## Tuning the volume per atom of ZrSO (P4/nmm) by strain along [110] under uniaxial stress

For ZrSO (P4/nmm), the aim is a volume per atom of 13.59 Å³ within 0.01 Å³, reached by varying the strain along [110] under uniaxial stress. The runs use r2SCAN in the unnamed plane-wave code. Runs can be carried out at -3, -2, -1 and 0 %, and at no other setting.

A first calculation at 0 % yields 13.78 Å³. It is known that stretching a crystal usually gives it more volume. As the result so far is too high, the search moves to -2 %, where the value is 13.65 Å³.

A straight line through the last two runs reaches the target at about -2.9 %. The nearest available setting is -3 %, which gives 13.59 Å³. This value lies within the tolerance of the target, so the search stops here.